**LuInCu2 (Heusler): finding the right share of Cu replaced by Ag for a target lattice parameter a**

Looking for the share of Cu replaced by Ag that puts the lattice parameter a of LuInCu2 (Heusler) at 6.639 Å to within 0.005 Å, using PET-OMat-S calculations in UPET. The available settings are limited to 0, 6.25, 12.5 and 25 %, and the answer must be sought among these.

Run 1 at 6.25 % gives 6.562 Å. That falls short, but one run isn't enough to pick a direction. At 0 % we get 6.536 Å. The linear estimate says about 24.8 %. We ran the nearest available setting, 25 %, and got 6.639 Å. Close enough to 6.639 Å, so we're done.